The question here is the share of Si replaced by Ge at which Si3N4 (P6_3/m) attains a volume per atom of 10.521 Å³, within 0.090 Å³, and it is answered by calculations with PBEsol in VASP. Runs could be performed at 0, 33.3, 50, 83.3 and 100 % and at no other settings.

Starting at 33.3 %, the value obtained is 11.075 Å³. A second run at 0 % is needed, because the value is too high and one run does not reveal which way to move. It gives 10.476 Å³. Since this is within the tolerance of the target value, the search was complete after two runs. Between the runs, interpolation gives about 2.5 % as the point where 10.521 Å³ is reached exactly.